Selecting a crystal from crystals of two elements by its basal-plane Drude plasma energy

To find which of 12 crystals of two elements reaches a basal-plane Drude plasma energy of 7.2 eV within 0.2 eV, the candidates are calculated in turn with PBEsol in VASP.

Previous calculations have determined the Fermi velocity of each candidate. These values are collected in the table below.

| candidate | structure | mean Fermi velocity (×10⁵ m/s) |
|---|---|---|
| CuSn3 | P4/mmm | 10.9 |
| AlNi | P4/mmm | 7.4 |
| Pt3Mo | I4/mmm | 4.3 |
| Sc2C | CdI2 type | 2.1 |
| Zn3Ni | P4/mmm | 6.6 |
| TaPd | P4/nmm | 4.5 |
| Nb2B | CdI2 type | 3.9 |
| Cu2Mo | P6/mmm | 2.9 |
| Ti2N | CdI2 type | 2.1 |
| Ta3Nb | P4/mmm | 5.2 |
| AgSn3 | P-3m1 | 9.3 |
| TaPt | P4/nmm | 5.2 |

Among crystals of two elements, a higher Fermi velocity has mostly gone with a higher basal-plane Drude plasma energy in earlier results. This trend guides the choice of candidates. The search begins with TaPd, which gives 5.4 eV. To bring the value up, the next candidate should have a higher Fermi velocity. The choice is Zn3Ni, at 6.6 ×10⁵ m/s, which gives 7.2 eV. The search is complete after two runs, because this crystal matches the target within the tolerance.